Calculations with HSE06 in VASP 6.6.1, one candidate at a time, look for a mean nearest-neighbour distance of 2.585 Å within 0.010 Å among 8 crystals that contain aluminium.

Each candidate with its mean atomic mass, known beforehand:

```
candidate	mean atomic mass (u)
Al3CuAs2Se2 (P-4m2)	56.53
AlGa3Te2Se2S2 (P1)	71.34
Al2InAs3 (I-4m2)	65.59
Al4GaAs3N2 (I-4m2)	43.04
AlCdAgHgTe4 (I-4)	119.78
La2ScAlO6 (R-3)	44.58
Al2Pt (antifluorite)	83.01
Al3CuAs2S2 (P-4m2)	44.81
```

In earlier results for crystals that contain aluminium, mean atomic masses and mean nearest-neighbour distances mostly rise together: a higher mean atomic mass usually means a larger mean nearest-neighbour distance. This guides the choice. Candidate 1 is Al3CuAs2S2, with a mean nearest-neighbour distance of 2.361 Å. Below the target, so a higher mean atomic mass is tried next. Al2InAs3, at 65.59 u, gives 2.493 Å. Linear estimate: mean atomic mass of about 80.07 u. Closest remaining candidate Al2Pt (83.01 u) gives 2.556 Å. Since the result falls short, the next pick has a higher mean atomic mass: AlCdAgHgTe4 at 119.78 u, yielding 2.707 Å. After four runs, the search stops without a result. Its rule and the values found so far call for a mean atomic mass between 83.01 u and 119.78 u, and no candidate left to try lies in that range. The closest value, 2.556 Å, belongs to Al2Pt.